We want the lattice parameter b of Si3Ge3N8 (C2) to be 6.6535 Å, give or take 0.0300 Å. The setting we change is the share of Si replaced by Sn. Each run is a PBEsol calculation in the unnamed plane-wave code. The calculations can be done at 0, 33.3, 66.7 and 100 %. No other settings are available.

First run: at 100 %, we get 7.1787 Å.

Since the first setting was at the end of the list and gave a value that is too high, the remaining settings all lie on one side. We take 33.3 %. The result is 6.8795 Å.

The last step helped but did not reach the target. We go further, to 0 %. It gives 6.6395 Å.

That is within the tolerance, so the search stops here.

Between the runs, interpolation gives about 1.9 % for exactly 6.6535 Å.